# Biaxial strain in the (010) plane needed for a target volume per atom in CuSbSe2 (Pnma)

Target: a volume per atom of 24.630 Å³ for CuSbSe2 (Pnma), within 0.080 Å³. Setting varied: biaxial strain in the (010) plane. Method: PET-MAD-S 1.6 in UPET. Values are available at -2.4, -1.2, 0, +1.2 and +2.4 %. Other settings have no entries.

First run: at 0 %, 24.198 Å³.

So far the result is too low. We know that stretching a crystal usually gives it more volume. This points to +1.2 %, which gives 24.581 Å³.

This is within the tolerance. The search ends here.